The density of ZnAg2SiO4 (Pc) as a function of share of O replaced by S

Using r2SCAN in VASP 6.6.1, we search for the share of O replaced by S at which ZnAg2SiO4 (Pc) has a density of 5.53 g/cm³, to within 0.08 g/cm³. Calculations are available only at 0, 25, 62.5, 87.5 and 100 %.

At 62.5 %, the first calculation yields 4.83 g/cm³. With the value too low and only one point available, the direction is unclear. A second run at 100 % gives 4.36 g/cm³. A straight line through the two most recent points meets the target near 7 %. The run at 0 %, the nearest possible setting, yields 5.95 g/cm³. The linear estimate from the last two runs places the target near 26 %. We run at 25 %, the closest available setting, and obtain 5.54 g/cm³. This result lies within the tolerance, which ends the search after four runs.

The runs described above are listed below in the order in which they were made.

| share replaced (%) | density (g/cm³) |
|---|---|
| 62.5 | 4.83 |
| 100 | 4.36 |
| 0 | 5.95 |
| 25 | 5.54 |